This memo records a search for the biaxial strain in the (0001) plane at which Hf3Ti2Ga3 (P6_3/mcm) reaches a maximum atomic spin moment of 0.231 μB, give or take 0.003 μB. All runs use PBEsol in the unnamed code. Only the following settings can be run: -1.6, -0.8, 0, +0.8 and +1.6 %.

Starting point: 0 %, with a result of 0.206 μB.

The result lies below the target. To see which way the value moves, I made a second run at +0.8 %. It comes out at 0.163 μB.

The straight line through the last two results meets the target at about -0.47 %. At -0.8 %, the closest setting, the result is 0.230 μB.

This is close enough to the target of 0.231 μB, and the search ends after three runs.